# Tuning the lattice parameter c of HfNb7C2N6 (Pmm2) by pressure

The question is which pressure gives HfNb7C2N6 (Pmm2) a lattice parameter c of 8.919 Å, within 0.009 Å. It was answered by calculations with revTPSS in VASP 6.6.1. Calculations are available only at the following settings: 0, 5, 10 and 15 GPa.

The search begins at 0 GPa, which gives 9.048 Å. The value so far is too high. Since pressure usually shortens the lattice parameters, the next setting to try is 10 GPa, which gives 8.947 Å. A straight-line estimate through the last two runs lands at about 12.8 GPa. Since 15 GPa is the nearest available setting, that was run next, giving 8.902 Å. Neither 10 GPa nor 15 GPa gives a result within the tolerance, although these two neighbours enclose the target of 8.919 Å. A straight line between their results reaches the target near 13.1 GPa. The best available setting is 15 GPa, which gives 8.902 Å.